The question is which of 10 crystals that contain carbon reaches a shear modulus of 175 GPa within 4 GPa. Calculations with PET-OMat-S in UPET 0.3.1 address one candidate at a time.

The table below lists the formation energy of every candidate, taken from earlier calculations.

```
candidate    structure  formation energy (eV/atom)
ScMoC2        P6_3/mmc                      -0.474
Nb2W2CN           P4mm                      -0.477
HfNb2CN2          C2/m                      -1.108
Si4PbC5           P3m1                       0.255
Si3Ge6C             Cm                       0.208
HfTi3WC5           R3m                      -0.721
Zr5CN4            R-3m                      -1.657
HfTi4C2N3         Imm2                      -1.453
ZrAlC2            R-3m                      -0.071
Cd2Co3Ni3C2      P-4m2                       0.054
```

The choice relies on earlier results for crystals that contain carbon: where the formation energy is higher, the shear modulus is mostly lower. The search begins with Nb2W2CN, which gives 140 GPa. The value is too low. HfTi3WC5, with a lower formation energy of -0.721 eV/atom, comes next and gives 178 GPa. With a target of 175 GPa, this crystal meets the criterion, and no further crystals are needed.